# Selection by formation energy among crystals that contain zirconium

Calculations with r2SCAN+rVV10 in the unnamed code are used to identify, among 13 crystals that contain zirconium, a crystal with a formation energy of -3.494 eV/atom, within 0.100 eV/atom. Candidates are taken one at a time. The table below lists each candidate together with its mean atomic mass, which is already known.

```
candidate           mean atomic mass (u)
ZrMoTe4 (P-6m2)                    116.3
ZrSiO4 (I4_1/a)                     30.6
Mg2ZrTiO6 (P4/mmm)                  28.4
Li2ZrWO6 (P4/m)                     38.5
ZrPtSi2Ge2 (C2)                     81.3
CaZr2PbO6 (Pmm2)                    52.6
ZrC (zinc blende)                   51.6
ZrNb2CN2 (Imm2)                     52.8
ZrRuP (Pnma)                        74.4
ZrTiSnSe6 (Cm)                      81.3
Zr2TiTe6 (C2/m)                    110.7
Ca2ZrTiO6 (I4/m)                    31.5
ZrWGe2 (P-6m2)                     105.1
```

The choice was guided by a trend found in earlier results for crystals that contain zirconium: where the mean atomic mass is higher, the formation energy is mostly higher as well.

Starting with Zr2TiTe6, the calculated value is -0.974 eV/atom. To lower the result, a candidate with a lower mean atomic mass is selected: ZrC (51.6 u), giving -0.434 eV/atom. For ZrC, the value departs from the target against the expected trend. This shows that other factors besides the mean atomic mass play a part. The search continues. To lower the result, a candidate with a lower mean atomic mass is selected: ZrSiO4 (30.6 u), giving -3.428 eV/atom. As the result lies within the tolerance, the search ended with this crystal.